The task was to find, among 9 crystals of space group P-4m2 that contain silicon, one whose transverse speed of sound was 1.96 km/s within 0.05 km/s. Candidates were calculated one at a time with SevenNet-0 in SevenNet. For guidance, the mean atomic mass was already available for every candidate, as listed.

| candidate | mean atomic mass (u) |
|---|---|
| NbSiC2 | 36.3 |
| Ca2FeMoSi2 | 48.0 |
| Si7C | 26.1 |
| WSiC2 | 59.0 |
| La2FeMoSi2 | 81.0 |
| V5CrSi2 | 45.4 |
| MoSiC2 | 37.0 |
| VCr5Si2 | 45.9 |
| Si7Sn | 39.4 |

Among crystals of space group P-4m2 that contain silicon, earlier results had shown that the transverse speed of sound was mostly lower where the mean atomic mass was higher. We used this to pick candidates.

We started with NbSiC2, which gave 3.20 km/s. To bring the value down, we picked WSiC2, with a higher mean atomic mass of 59.0 u, and obtained 2.31 km/s. The value exceeded the target, so we moved to a higher mean atomic mass and took La2FeMoSi2 (81.0 u), which gave 1.98 km/s. That matched the target of 1.96 km/s, so the search stopped after three runs.